## Selection among crystals that contain silicon by transverse speed of sound

This section describes a search among 11 crystals that contain silicon for one whose transverse speed of sound equals 2.45 km/s, within 0.10 km/s. Each candidate is calculated individually with PET-MAD-S 1.6 in UPET.

The following table lists the candidates and their known mean atomic mass.

| candidate | structure | mean atomic mass (u) |
|---|---|---|
| MoSiC2 | R3m | 37.0 |
| ZnCu3SiSn3P8 | C2 | 55.5 |
| SiGeC6 | P-4m2 | 21.6 |
| BaLaAuSi3 | Amm2 | 92.9 |
| GaSi11 | Cm | 31.6 |
| HfSi3Ge2N8 | Cm | 37.1 |
| ZnSiN2 | R3m | 30.4 |
| Si2GeSn | P31m | 61.9 |
| Ti3VSi8 | Amm2 | 34.9 |
| CaSi6N8 | Imm2 | 21.4 |
| Si4SnC5 | P3m1 | 29.1 |

In earlier results for crystals that contain silicon, those with a higher mean atomic mass have mostly shown a lower transverse speed of sound. The search makes use of this relation when selecting candidates. Starting with MoSiC2, the result obtained is 4.51 km/s. The value lies above the target. The search therefore moves to Si2GeSn, whose mean atomic mass of 61.9 u is higher, and obtains 3.07 km/s. Since the result exceeds the target, the next candidate should have a higher mean atomic mass. BaLaAuSi3, at 92.9 u, is selected and yields 2.39 km/s. This crystal is therefore the one sought, and the search ends after three runs.